For Ti2TaPd3Ge3 (Amm2), the volume per atom should come to 14.806 Å³, within 0.090 Å³. Calculations with PBE in CP2K determine the share of Pd replaced by Ni needed. Calculations are available only at the following settings: 0, 33.3, 66.7 and 100 %.

At 33.3 %, the result is 15.428 Å³. This is too high, and one run does not show which way to go. A second run at 100 % gives 14.235 Å³. The linear estimate from the last two runs is about 68 %. We take 66.7 %, the nearest setting available, and obtain 14.846 Å³. With this value inside the tolerance, no further runs are needed.